Here the goal is a volume per atom of 10.4 Å³ for Li2ZrWO6 (R3), within 0.1 Å³, and the setting to vary is biaxial strain in the (0001) plane. All runs use PBE in SIESTA. Keep in mind that calculations could only be done for -4.5, -3, -1.5 and 0 %.

At −3 %, the first calculation comes out at 10.7 Å³. The value so far is too high. Since stretching a crystal usually gives it more volume, the next setting to try is −4.5 %, which gave 10.4 Å³. That matches 10.4 Å³ within tolerance, so the search is done.